Exercise: finding a wanted band gap among crystals of four elements

The task is to find, among 14 crystals of four elements, a crystal with a band gap of 1.456 eV, within 0.100 eV. The band gap is computed for one candidate after another, using MS2 in GPAW. Before these calculations, all structures had been relaxed with PBEsol.

The table below gives the known mean atomic mass of every candidate.

```
candidate    structure  mean atomic mass (u)
SrCaW2S6        P4/mmm                  68.8
CaHgAsI           Pmm2                 110.6
Zr2HfNbS8         C222                  59.2
ScGaCu2O4        P-3m1                  38.2
Rb2KCrF6         Fm-3m                  37.6
Ti2W3CN4          P3m1                  71.5
Ga3SbAsP          P3m1                  72.8
YAl2GaO6           R32                  30.9
ZnIn4CdO8        F-43m                  54.6
CaMgAsI           Pmm2                  66.6
KNa2TlF6         Fm-3m                  40.3
GaIn2TlTe4        I222                 126.8
Hf2NiPtSn2         R3m                 141.4
TaAg3Te2Se2       Cmm2                 114.7
```

Earlier results give us a guide for crystals of four elements. In them, the mean atomic mass and the band gap mostly move in opposite directions. So a higher mean atomic mass points to a smaller band gap. The first candidate is Hf2NiPtSn2. Its band gap comes out as 0.583 eV. Too low. Next comes TaAg3Te2Se2, with a lower mean atomic mass of 114.7 u. It yields 1.326 eV. From the last two points, a straight line predicts a mean atomic mass of roughly 110.0 u. The nearest remaining crystal is CaHgAsI, with 110.6 u. It yields 1.477 eV. The value matches the target within the tolerance. This crystal is the one sought, found after three runs.